The aim here is to find the strain along [100] under uniaxial stress at which the volume per atom of Y3Al2GaIn2N8 (Cm) reaches 11.79 Å³, within 0.02 Å³. This is done with calculations using PET-OMAD-S in UPET 0.3.1. No settings other than -2.4, -1.2, 0, +1.2 and +2.4 % can be used in the calculations.

The search starts at 0 %, where the result is 11.88 Å³.

At this stage the value is too high. Since stretching a crystal usually gives it more volume, the search moved to -2.4 %, and the calculation there gave 11.69 Å³.

The last two results suggest, using a straight line, that the target lies at about -1.1 %. The run at -1.2 %, the nearest available setting, gives 11.78 Å³.

With this value inside the tolerance, the search is finished.